The goal is a substitution energy of 3.6 eV, within 0.2 eV, among 13 indium-doped crystals. We calculate candidates one by one with r2SCAN in VASP.

The following table gives the change in volume per atom of the candidates, taken from earlier calculations.

| candidate | crystal structure | defect | change in volume (%) |
|---|---|---|---|
| Si7Ge2C3 | Cm | In-doped, cell of 36 atoms | 1.1 |
| HfNiSn | half-Heusler | In-doped, cell of 24 atoms | 0.3 |
| TiSiC2 | P3m1 | In-doped, cell of 36 atoms | 1.3 |
| Cr3Si | Pm-3n | In-doped, cell of 32 atoms | 2.5 |
| TiMoCN | P3m1 | In-doped, cell of 36 atoms | 2.1 |
| Si3Ge3SnC | Pmm2 | In-doped, cell of 32 atoms | -1.3 |
| GeSnN2 | Ima2 | In-doped, cell of 32 atoms | -0.4 |
| NiSi3P4 | I-42m | In-doped, cell of 32 atoms | 2.4 |
| MgWO4 | P2/c | In-doped, cell of 24 atoms | 3.1 |
| TiSn3SeS7 | Cm | In-doped, cell of 24 atoms | -0.1 |
| Ti3Sb | Pm-3n | In-doped, cell of 32 atoms | 0.3 |
| GaAlSb2 | Pm | In-doped, cell of 24 atoms | 1.7 |
| Cs2PtBr6 | Fm-3m | In-doped, cell of 36 atoms | 0.2 |

We choose candidates using a trend from earlier results for indium-doped crystals: where the change in volume per atom is larger, the substitution energy is mostly higher. The first candidate is In-doped MgWO4, and its substitution energy comes out as 4.2 eV. Too high, so we pick In-doped Cr3Si, with a smaller change in volume per atom of 2.5 %, and get 3.5 eV. This crystal matches the target of 3.6 eV, and the search ends.